We have been determining, by calculation with PBEsol in VASP, which share of S replaced by Se gives SrS (rock salt) a volume per atom of 28.70 Å³ to within 0.20 Å³. Our runs are restricted to 0, 25, 50, 75 and 100 %, which means any answer must come from among these points.

We began at 75 % and obtained 29.08 Å³. The result lay too high. To learn which way to move, we ran a second calculation at 100 %, giving 29.85 Å³.

That step was in the wrong direction, and turning to the other side at 50 % gave 28.30 Å³. The search ended without a setting that meets the tolerance. The target of 28.70 Å³ lies between the results for the neighbouring settings 50 % and 75 %, but neither comes close enough, and the nearer of the two is 75 % with 29.08 Å³. A straight line between the two results reaches the target at about 63 %.